### A worked example: biaxial strain in the (001) plane and the mean nearest-neighbour distance of ZrHfO4 (Pc)

For ZrHfO4 (Pc), we look for the biaxial strain in the (001) plane that gives a mean nearest-neighbour distance of 2.037 Å (within 0.001 Å). Calculations with PBEsol in Quantum ESPRESSO will tell us. We can only run the calculation at a fixed set of settings. These are -2.4, -1.6, -0.8 and 0 %.

The first run is at 0 %. It gives 2.056 Å. We are too high at the moment. Recall that stretching a crystal usually moves its atoms apart. This points us to −0.8 %, which gives 2.049 Å. A linear estimate from the last two runs puts the target near −2.17 %. We take the closest setting we have, −2.4 %. The result is 2.037 Å. That is within the tolerance, so the search ends.